Which crystal has a formation energy of -1.597 eV/atom, within 0.100 eV/atom? There are 12 crystals that contain scandium to choose from. We calculate the formation energy for one at a time, with PBEsol in VASP. Earlier calculations give the mean nearest-neighbour distance of each candidate. They are listed below.

| candidate | structure | mean nearest-neighbour distance (Å) |
|---|---|---|
| ScNbO4 | I4_1/a | 1.9302 |
| KScHf2Se6 | Amm2 | 2.6682 |
| LaScSe3 | Pnma | 2.7088 |
| Y2Sc2GaIn2N7 | Imm2 | 2.2539 |
| ScHfGaAu | F-43m | 2.8910 |
| Sc2O3 | R3m | 2.0437 |
| Sc2GaInN4 | Pmm2 | 2.1922 |
| Sc3Cd2AgSn3 | Amm2 | 2.8391 |
| ScCuSn2O6 | Amm2 | 1.9985 |
| Sc2GaN3 | Cm | 2.0195 |
| Y3ScIn2N6 | Pmmm | 2.3461 |
| Sc2In2P3F3 | C2 | 2.2584 |

Among crystals that contain scandium, a larger mean nearest-neighbour distance mostly goes with a higher formation energy. This is known from earlier results, and it guides our choice.

The first candidate is Sc2GaInN4. Its formation energy comes out as -0.991 eV/atom.

Too high. We move to a smaller mean nearest-neighbour distance and choose ScCuSn2O6 (1.9985 Å). This gives -1.614 eV/atom.

The search ends here, since this crystal is the one we looked for.